Search over strain along [001] under uniaxial stress for a target uniaxial stress of FeCu2GeS4 (I-42m)

A search was made for the strain along [001] under uniaxial stress that brought the uniaxial stress of FeCu2GeS4 (I-42m) to 0.952 GPa, within 0.090 GPa, using calculations with PBE in the unnamed plane-wave code. No settings other than -1.6, -0.8, +0.8 and +1.6 % could be used for the runs.

A first calculation was carried out at −1.6 % and gave −0.914 GPa.

The current value was too low, and because more stretching needs more tensile stress, the search turned to the side this implied. At −0.8 % the result was −0.462 GPa.

The last two results, joined by a straight line, pointed to roughly +1.70 %. Since +1.6 % was the nearest available setting, the run was made there, giving 0.941 GPa.

This value satisfied the tolerance set for the target, and the search finished after three runs in total.